Among 9 crystals of space group Cc, which one reaches a formation energy of -1.166 eV/atom, to within 0.040 eV/atom? Candidates are calculated one by one with PBE in ABINIT. Each candidate's mean atomic mass is already available and appears in the table below.

| candidate | mean atomic mass (u) |
|---|---|
| Cu3I2Br | 87 |
| TiSiN2O | 24 |
| SiGeN2O | 29 |
| LiAsSe2 | 60 |
| LiPSe2 | 49 |
| SnCO4 | 32 |
| AlAgSeS | 61 |
| GeSnO4 | 43 |
| AlCuSeS | 50 |

For crystals of space group Cc, earlier results suggest that a higher mean atomic mass mostly goes with a higher formation energy, and the choice of candidates follows this. Cu3I2Br is calculated first and gives -0.249 eV/atom. Too high, so I pick LiPSe2, whose mean atomic mass is lower at 49 u. Its result is -0.525 eV/atom. Above target. The next choice is TiSiN2O, with a lower mean atomic mass of 24 u, giving -1.700 eV/atom. A straight line through the last two results puts the target at a mean atomic mass of about 35 u. Of those left, SnCO4 comes nearest (32 u). It gives -1.147 eV/atom. With this, the crystal that meets the target of -1.166 eV/atom is found, and the search ends.